# The longitudinal speed of sound of crystals of three elements: looking for a match

Among 10 crystals of three elements, the search is for a crystal with a longitudinal speed of sound of 6.7 km/s, allowing 0.1 km/s. Each candidate's longitudinal speed of sound is computed in turn with PBEsol in VASP 6.6.1. As a guide, the following table gives the mean atomic mass of each crystal, already known.

```
candidate     structure  mean atomic mass (u)
CsAuO            I4/mmm                115.29
TiRhAs     half-Heusler                 75.23
Ga6AsN5            P31m                 46.94
HfNiGe           P6_3mc                103.27
GaInP2            P-4m2                 61.62
PdPtAs4              C2                100.20
AlCoCu     half-Heusler                 49.82
Ti3Al2Mo          P-3m1                 48.92
K3TeF             Pm-3m                 52.78
Zr2GaSb3          P-4m2                102.91
```

For crystals of three elements, earlier work suggests a general tendency: where the mean atomic mass is higher, the longitudinal speed of sound is mostly lower. The search makes use of this. The first calculation, for K3TeF, yields 3.7 km/s. Since the value is too low, the next candidate should have a lower mean atomic mass. Ga6AsN5, with 46.94 u, gives 6.7 km/s. This crystal fulfils the requirement, and no further candidates need to be examined.